Target: a film height of 4.88 Å ± 0.01 Å for GaTe (single layer), by adjusting the biaxial strain in its plane. Calculations: PBEsol, VASP 6.6.1. The calculations can be run at 0, +0.75, +1.5 and +3 % and at no other settings.

At 0 %, the calculation gives 4.97 Å. +0.75 % is tried next and gives 4.94 Å. It was the only direction left, because the first run used an extreme setting and its value was too high.

Still short of the target, so we continue in the same direction to +1.5 % and get 4.92 Å. From a linear estimate the target lies at about +3.00 %. Running at the nearest setting, +3 %, yields 4.86 Å. The search ends without a match. The target of 4.88 Å falls between the results of the neighbouring settings +1.5 % and +3 %, and both miss it by more than the tolerance. +3 % comes closest, at 4.86 Å. Linear interpolation puts the target near +2.50 %.

The table below lists all runs described above, in the order in which they were made.

```json
[
  {"strain (%)": 0, "height (Å)": 4.97},
  {"strain (%)": 0.75, "height (Å)": 4.94},
  {"strain (%)": 1.5, "height (Å)": 4.92},
  {"strain (%)": 3, "height (Å)": 4.86}
]
```